We want the pressure that brings the basal-plane product of resistivity and mean free path of Be (hcp) to 16.586 ×10⁻¹⁶ Ω m², to within 0.030 ×10⁻¹⁶ Ω m². Calculations with PBE+D3 in VASP are used to find it. Only the settings 0, 2.5, 5 and 10 GPa can be used for runs.

The search begins with a run at 0 GPa, which gives 16.769 ×10⁻¹⁶ Ω m². The first run used the setting at one end of the available range, and its result was too high. That leaves only the settings on one side, so the workflow moves on to 2.5 GPa, which gives 16.565 ×10⁻¹⁶ Ω m². With that, the target is reached within the tolerance and the workflow stops. An interpolation between the runs puts the exact value of 16.586 ×10⁻¹⁶ Ω m² at about 2.24 GPa.